## Finding the biaxial strain in the (0001) plane that gives Cd2SeS (R3m) the wanted maximum zone-centre phonon frequency without LO shift

For Cd2SeS (R3m), which biaxial strain in the (0001) plane gives a maximum zone-centre phonon frequency without LO shift of 275.8 cm⁻¹ within 0.6 cm⁻¹? Calculations with PBEsol in VASP answer this. Runs are possible at -3, -2, -1 and 0 % only.

The first run is at 0 %. It gives 263.6 cm⁻¹. Too low on the first run, which used an end setting. The remaining settings all lie on one side. Next: -1 %. Result: 267.2 cm⁻¹. The last two points, joined by a straight line, hit the target near -3.4 %. Next run: -3 %. Result: 275.6 cm⁻¹. This falls within the tolerance, and the search is done.

Table of all runs, in the order performed:

```
strain (%),"max. phonon at Γ, no LO shift (cm⁻¹)"
0,263.6
-1,267.2
-3,275.6
```